### The density of Hf3Ni2Si3 (Cmcm) as a function of biaxial strain in the (001) plane: work so far

For Hf3Ni2Si3 (Cmcm), the task is to tune the biaxial strain in the (001) plane until the density is 10.12 g/cm³, within 0.02 g/cm³. Each setting is calculated with PBE in VASP. We can run the calculation at -1, 0, +1 and +2 %, but not at settings between these values.

The search begins at 0 %, with a result of 9.99 g/cm³.

Our current value was too low. Physics helps here: stretching a crystal usually lowers its density. That fixes the side of the next setting, -1 %, and the run there gave 10.13 g/cm³.

This result is inside the tolerance, so the search is complete.